Search among crystals that contain silicon for a target density

Our aim was to identify, among 9 crystals that contain silicon, a crystal with a density of 6.60 g/cm³ to within 0.20 g/cm³. Each candidate's density was calculated in turn with PBEsol in Quantum ESPRESSO.

The mean atomic mass of every candidate is already known and is listed in the table below.

\begin{tabular}{lr}
\hline
candidate & mean atomic mass (u) \\
\hline
Si4Ge (C2) & 36.99 \\
HfSiO4 (R-3m) & 45.10 \\
Ti2WSi6 (C222) & 49.79 \\
BaSrSi4 (C222\_1) & 56.22 \\
Fe3Ni6Si2Ge (P-3m1) & 54.04 \\
ZrSiGeSnO8 (I-4m2) & 36.55 \\
ZrHfNi2Si4 (Pm) & 62.43 \\
YTaBe2Si2 (P-3m1) & 57.34 \\
MgSiS3 (R-3) & 29.71 \\
\hline
\end{tabular}

The selection was guided by the trend seen earlier for crystals that contain silicon, in which a higher mean atomic mass mostly comes with a higher density. For Si4Ge, the first candidate, the density turned out to be 3.00 g/cm³. That was lower than wanted, so the search continued with BaSrSi4, which has a higher mean atomic mass at 56.22 u. Its result was 3.94 g/cm³. As that fell short of the target, ZrHfNi2Si4 followed, a crystal with a higher mean atomic mass (62.43 u), and it gave 7.45 g/cm³. The last two results, joined by a straight line, suggest a mean atomic mass of about 60.93 u. The nearest remaining candidate is YTaBe2Si2 (57.34 u), for which we found 6.57 g/cm³. The search therefore stopped with this crystal as the one being looked for.